On the pressure required for a given minimum direct gap in Ga2InP3 (R3)

At which pressure does the minimum direct gap of Ga2InP3 (R3) reach 1.07 eV, within 0.02 eV? This was determined by revPBE calculations in SIESTA. Results can be obtained at 0, 1.5, 3 and 4.5 GPa, but not at intermediate or further settings.

At 0 GPa, the initial calculation yields 0.76 eV. With the first run at the outermost setting and its value too low, only settings on the opposite side are left to consider. The next run, at 1.5 GPa, gives 0.88 eV. From a linear estimate based on the last two runs, about 3.9 GPa is expected to give the target. The calculation is therefore run at 4.5 GPa and returns 1.07 eV. This agrees with the target of 1.07 eV within the tolerance, and the search ends after three runs.